## Picking out one of the crystals that contain silicon by its minimum direct gap

Let's find which of 17 crystals that contain silicon reaches a minimum direct gap of 2.5 eV, within 0.2 eV. The minimum direct gap of each candidate comes from SCAN in VASP, one at a time. We can start from what earlier calculations tell us, namely the mean nearest-neighbour distance of each candidate:

```
candidate           mean nearest-neighbour distance (Å)
Si2GeSn (P-4m2)                                   2.475
SiGe5N8 (Pm)                                      1.811
BaNa2SiTe4 (I-42m)                                2.784
TiSiO4 (Cmmm)                                     1.819
Si3Ge (R3m)                                       2.360
SiO2 (fluorite)                                   1.957
SiGeO4 (P321)                                     1.657
SiGe3 (P3m1)                                      2.422
Mg4HfSiO8 (C2/m)                                  1.890
SiGe2Sn (I-42d)                                   2.468
Si5Ge (I-4m2)                                     2.360
Si4GeC5 (P3m1)                                    1.891
MgSiN2 (I-42d)                                    1.832
SiO2 (I4_1/amd)                                   1.758
SiGe3 (P-6m2)                                     2.416
HfSiGeO6 (P2)                                     1.691
KAlSiO4 (P6_3)                                    1.824
```

Earlier results for crystals that contain silicon show that those with a larger mean nearest-neighbour distance mostly have a smaller minimum direct gap. That gives us a way to choose the next candidate. So we try SiGe2Sn first, and the minimum direct gap is 0.6 eV. The result is below the target, so we pick a crystal with a smaller mean nearest-neighbour distance, namely Si5Ge at 2.360 Å, and get 0.8 eV. The value is below the target, so we move to SiO2 (fluorite), with its smaller mean nearest-neighbour distance of 1.957 Å. It gives 2.6 eV. So this crystal is the match, and the search ends after three runs.